## Searching crystals of three elements for a target refractive index

Goal: among 12 crystals of three elements, one with a refractive index of 2.25, within 0.04. Candidates run one by one with PBE in VASP. From earlier calculations, the candidates have the following band gaps.

| candidate | band gap (eV) |
|---|---|
| RbTaO3 (Amm2) | 2.4 |
| HfTi3O8 (I-42m) | 2.5 |
| CaV2O6 (C2/m) | 2.7 |
| Sc2CdO4 (spinel) | 2.7 |
| RbTaO3 (cubic perovskite) | 2.0 |
| ZrSO (half-Heusler) | 1.2 |
| ZrTiO4 (I4_1/amd) | 3.4 |
| CaSeO4 (I4_1/a) | 3.3 |
| LiTaN2 (R-3m) | 1.3 |
| InBO3 (R-3c) | 2.6 |
| Na2TiCl6 (Fm-3m) | 2.0 |
| LiTaO3 (Amm2) | 2.7 |

In earlier results for crystals of three elements, the refractive index is mostly lower when the band gap is larger. This is used to pick candidates.

Start with InBO3. Its refractive index is 1.92. That is too low, so the next candidate has a smaller band gap: RbTaO3 (cubic perovskite), with 2.0 eV. It gives 2.40. Linear estimate from the last two results: band gap about 2.2 eV. Closest remaining is RbTaO3 (Amm2), at 2.4 eV, giving 2.26. Done: RbTaO3 (Amm2) gives 2.26, in three runs.